This entry tracks a search over share of Co replaced by Ir for CoSn (P6/mmm). The target is a volume per atom of 18.53 Å³ within 0.20 Å³, and each run uses LAK in VASP 6.6.1. We can run at 0, 33.3, 66.7 and 100 %, with nothing in between.

A first run is made at 100 % and gives 20.39 Å³. With the starting run at the edge of the range and its value too high, all remaining candidates lie on one side. Result for 66.7 %: 19.44 Å³.

Fitting a straight line to the last pair of runs points to about 35 %. At 33.3 %, the nearest setting on offer, the result is 18.43 Å³. That is within tolerance, so the search stops here.